Which of 10 crystals of three elements has a density of 3.9 g/cm³, within 0.2 g/cm³? The density is calculated for one candidate at a time, with PBE in Quantum ESPRESSO 7.5.

For every candidate, the mean atomic mass is already available:

```
candidate,structure,mean atomic mass (u)
CoNi4Si10,R-3m,38.3
Si5PbC6,P31m,35.0
Y2ClF,R3m,58.1
MgCu2Se2,P-4m2,61.9
GaAl3N4,P-43m,25.8
Sc7GaN8,R-3m,31.0
TaAlO4,Cmmm,45.3
TaCuN2,R-3m,68.1
In8CuAu,C222,117.9
SiGe3O8,P2/m,31.2
```

Earlier results for crystals of three elements help here. In these, the density is mostly higher when the mean atomic mass is higher.

First candidate: TaCuN2. Result: 9.0 g/cm³. The result is above the target. We pick a crystal with a lower mean atomic mass. This is GaAl3N4, at 25.8 u. It gives 3.9 g/cm³. The result meets 3.9 g/cm³. This is the crystal we sought, found after two runs.